The biaxial strain in the (0001) plane giving a strain normal to the plane of 2.770 % ± 0.300 % for PdTe2 (CdI2 type) is sought. Runs are made with PBEsol in Quantum ESPRESSO. The available settings are limited to -2.4, -1.2, +1.2 and +2.4 %.

The first run is made at −1.2 %. Result: 1.449 %.

The value so far is too low. Since a crystal that is stretched in a plane usually gets thinner across it, the next setting was taken on the side this indicates: −2.4 %, which gave 2.961 %.

The value is within the tolerance, and the search was stopped here, after two runs.